Matching a target volume per atom of InN (wurtzite) through adjustment of the biaxial strain in the (0001) plane

This section seeks the biaxial strain in the (0001) plane for which InN (wurtzite) attains a volume per atom of 16.169 Å³, allowing a deviation of 0.030 Å³. The volume per atom is calculated with r2SCAN using VASP 6.6.1. Runs were possible at 0, +1, +2 and +3 % only, and the discussion below is confined to these settings.

The search begins at +2 %, where the result is 16.014 Å³. At +3 %, the calculation gives 16.189 Å³. This setting was selected because the preceding value was too low and because stretching a crystal usually gives it more volume. This lies within the tolerance, and the search therefore ends after two runs.